## A search among crystals with the rock-salt structure for a given maximum zone-centre phonon frequency without LO shift

Among 10 crystals with the rock-salt structure, a crystal is sought whose maximum zone-centre phonon frequency without LO shift is 405 cm⁻¹, to within 20 cm⁻¹. For this purpose the maximum zone-centre phonon frequency without LO shift is calculated candidate by candidate with PBE using GPAW 26.7.0. Earlier calculations provide the bulk modulus for every candidate. These values are collected in the following table.

| candidate | bulk modulus (GPa) |
|---|---|
| VC | 303.9 |
| YSb | 60.9 |
| BaS | 41.6 |
| TaC | 326.6 |
| TiSi | 117.2 |
| BaSe | 35.7 |
| CdS | 72.8 |
| BaO | 68.6 |
| NbC | 303.4 |
| ZrSi | 114.2 |

The choice is guided by a trend seen in earlier results for crystals with the rock-salt structure: among them, a higher bulk modulus mostly goes with a higher maximum zone-centre phonon frequency without LO shift.

1. The search begins with TaC, and its maximum zone-centre phonon frequency without LO shift is found to be 545 cm⁻¹.
2. Since the value exceeds the target, a candidate with a lower bulk modulus is chosen, namely NbC (303.4 GPa). The calculation yields 521 cm⁻¹.
3. A crystal with a lower bulk modulus is needed because the last value is too high. The choice falls on TiSi (bulk modulus 117.2 GPa), which gives 394 cm⁻¹.

This crystal meets the target of 405 cm⁻¹ within the tolerance and is thus the one that was sought. The search required three runs.